## Adjusting biaxial strain in the (100) plane to reach a chosen in-plane stress in MnFePt6 (P4/mmm)

Here the biaxial strain in the (100) plane is varied until the calculated in-plane stress of MnFePt6 (P4/mmm) lies within 0.4 GPa of 1.7 GPa. All runs use PET-OMat-S in UPET 0.3.1. Calculations are limited to a fixed set of settings, namely -1.6, -0.8, +0.8 and +1.6 %.

The initial run is made at −1.6 % and returns −4.2 GPa.
The latest result is too low. The next setting is taken from the side indicated by the fact that more stretching needs more tensile stress, so the search proceeds to +0.8 %, where the value is 1.7 GPa.
With this, the target of 1.7 GPa is met within the tolerance, and no further runs are needed.